In this section, 14 crystals that contain indium were searched for one with an effective electron mass of 0.14 mₑ to within 0.01 mₑ. The runs were made one after another with LDA in SIESTA 5.4.2.

Previous calculations supplied the band gap of all candidates, which are set out in the following table.

```
candidate,band gap (eV)
Ga3In2P5 (R3m),0.883
ZnInPTe (R3m),0.516
Zn3AlInO6 (R3m),1.597
Ga4In2AsP5 (Cm),0.891
ScZn3InO6 (R3m),1.558
Al3InSbAs3 (Cm),0.719
ScInN2 (P-3m1),0.584
In3BN4 (Cmc2_1),0.449
Ga2In3As2P3 (Imm2),0.499
ScInN2 (P3m1),1.667
AlGa6InAs8 (Pm),0.395
Ga2In3AsP4 (R3m),0.526
Ga4In4As3P5 (P1),0.554
In2O3 (Pbcn),0.931
```

Among crystals that contain indium, a larger band gap had mostly gone with a larger effective electron mass in earlier results. The choice of candidates followed this trend.

Starting with Ga3In2P5, the calculation gave 0.09 mₑ. The value lay below the target. The next candidate therefore had a larger band gap: Ga4In2AsP5, with 0.891 eV, which gave 0.09 mₑ. This was too low, so a crystal with a larger band gap was taken next: In2O3, whose band gap was 0.931 eV. It gave 0.14 mₑ. With this, the crystal in question had been found, and the search concluded.